### Locating a wanted band gap among crystals that contain selenium

The aim is to identify, among 15 crystals that contain selenium, one with a band gap of 2.189 eV within 0.090 eV, and to this end the candidates are calculated one at a time with PBE0@PBE in GPAW 26.7.0. The geometries were not relaxed anew here, but taken from an earlier relaxation with PBE. The table below lists the candidates together with their mean atomic mass, which is already known.

\begin{tabular}{lrr}
\hline
candidate & structure & mean atomic mass (u) \\
\hline
Cd5Te2Se3 & Imm2 & 105.4 \\
ZnBeCd2Se4 & Pm & 76.9 \\
Y2SeO2 & P-3m1 & 57.8 \\
BaLi2SnSe4 & I-42m & 73.2 \\
YTlSeO & Pmm2 & 97.1 \\
ZrHfSe4 & P-4m2 & 97.6 \\
Mg3Sn2PbSe3S3 & Cm & 70.9 \\
Na3PSe4 & P-42\_1c & 52.0 \\
ZnSeO4 & Cmcm & 34.7 \\
Rb2Se & antifluorite & 83.3 \\
Mg4Te2SeS & Pm & 57.9 \\
ZnCdSe2 & P3m1 & 83.9 \\
Be2Cd2TeSe3 & Pmm2 & 75.9 \\
TeSe2 & C2 & 95.2 \\
LiInSe2 & R-3m & 69.9 \\
\hline
\end{tabular}

Among crystals that contain selenium, a higher mean atomic mass has mostly gone together with a smaller band gap in earlier results, which provides a guide for the search.

For the first candidate, Rb2Se, the result is 3.325 eV. Because the value exceeds the target, Cd5Te2Se3 is tried next, since its mean atomic mass of 105.4 u is higher. It returns 1.599 eV. The last two results, joined by a straight line, point to a mean atomic mass of about 97.8 u. The search therefore continues with ZrHfSe4, whose mean atomic mass of 97.6 u is the closest among those left, and obtains 1.878 eV. A straight line through the last two results puts the target at a mean atomic mass of about 88.9 u. Among the remaining candidates, ZnCdSe2 comes nearest, with 83.9 u, and it gives 2.160 eV. The search therefore ends with this crystal, which matches the target of 2.189 eV after four runs.